Calculations with SCAN in VASP, one candidate at a time, are to find which of 14 crystals of three elements has a minimum direct gap of 3.299 eV within 0.200 eV. All structures used here had previously been relaxed with PBE.

For all candidates, the mean atomic mass is known in advance:

| candidate | structure | mean atomic mass (u) |
|---|---|---|
| HfSiO4 | F-43m | 45 |
| Ti3Se2O4 | C2 | 41 |
| Hf3TiSe8 | P-4m2 | 101 |
| KInTe2 | I4/mcm | 102 |
| CdAl2O4 | spinel | 33 |
| Pb5Te4S | I4/mmm | 158 |
| HfTiO4 | P2_1 | 48 |
| ZnSnO2 | R-3m | 54 |
| GaPO4 | P3_121 | 27 |
| Ge3Se2O4 | C2 | 49 |
| MgCdSe2 | P3m1 | 74 |
| Sr3Zr2O7 | I4/mmm | 46 |
| Pb2TeSe | R-3m | 155 |
| HfSiO4 | I4_1md | 45 |

The choice is guided by earlier results for crystals of three elements, in which the minimum direct gap is mostly smaller where the mean atomic mass is higher.

For Ge3Se2O4, the first candidate, the minimum direct gap comes out as 1.555 eV. The result is too low, which points to a lower mean atomic mass. The next candidate is therefore GaPO4, with a mean atomic mass of 27 u, and it gives 5.037 eV. The last two results, joined by a straight line, point to a mean atomic mass of about 38 u. Of the remaining crystals, Ti3Se2O4, with 41 u, is closest and gives 1.646 eV. A linear estimate from the last two results places the target near a mean atomic mass of 34 u. The closest remaining candidate is CdAl2O4 (33 u), which gives 3.168 eV. The crystal sought is thus found, its value meeting the target of 3.299 eV within the tolerance.